# Matching a chosen volume per atom within a set of crystals of four elements

Goal of this workflow: among 13 crystals of four elements, find one whose volume per atom is within 0.50 Å³ of 11.82 Å³. The candidates are calculated one at a time in VASP at the PBEsol level. The table below lists the mean atomic mass of each candidate, which is already known.

| candidate | mean atomic mass (u) |
|---|---|
| BaSnNCl (R3m) | 76 |
| HfNb2V2N5 (I4mm) | 54 |
| Rb2BaZnF6 (P4/mmm) | 49 |
| Al4AsPN2 (Pm) | 30 |
| Ti2TaSiC2 (P3m1) | 55 |
| KScTi2O6 (Pmm2) | 28 |
| Pd3Pt2Si3Ge2 (P3m1) | 94 |
| LiBeAgS2 (I-4m2) | 38 |
| MgSc4CdO8 (F-43m) | 32 |
| LiAgB2Te4 (I-4) | 81 |
| Al4GaAs3N2 (I-4m2) | 43 |
| Ga4CdNiBi4 (C222) | 129 |
| Be2GeSnSb4 (I-4) | 87 |

In earlier results for crystals of four elements, the volume per atom was mostly larger where the mean atomic mass was higher. We use that to pick the next candidate. For Al4AsPN2, the first candidate, we get 15.42 Å³. Too high, so we pick a candidate with a lower mean atomic mass. KScTi2O6 has 28 u and gives 12.30 Å³. This is the crystal we were looking for, and the search ends here.